# Selecting one of the crystals that contain iron by its net spin moment per atom

The aim of this search is a net spin moment per atom of 1.0 μB within 0.1 μB among 9 crystals that contain iron. The net spin moment per atom of each candidate was calculated individually with PBEsol in Quantum ESPRESSO.

The density of states near the Fermi level of each candidate is known from earlier calculations and is listed below.

```
candidate	DOS within 0.2 eV of the Fermi level (states/eV per atom)
MnAlFeAs (P2_1)	0.6
TiFe3O6 (R3)	0.5
YFeO3 (R-3c)	0.6
Fe3Co2Pt (P4/mmm)	0.7
ZnFeO2 (P-6m2)	0.7
FeCo2 (I4/mmm)	0.8
Fe2NiRu (R-3m)	1.1
CrFe3 (P4/mmm)	1.0
FeCo3Ni3Pd (P-4m2)	1.1
```

Earlier results for crystals that contain iron show that those with a higher density of states near the Fermi level mostly have a larger net spin moment per atom. I used this to guide the choice of the next candidate.

Starting with Fe3Co2Pt, I obtain 2.0 μB.

The value is above the target. Moving to a lower density of states near the Fermi level, I calculated TiFe3O6, whose density of states near the Fermi level is 0.5 states/eV per atom, and found 1.0 μB.

This crystal is therefore the one I was looking for.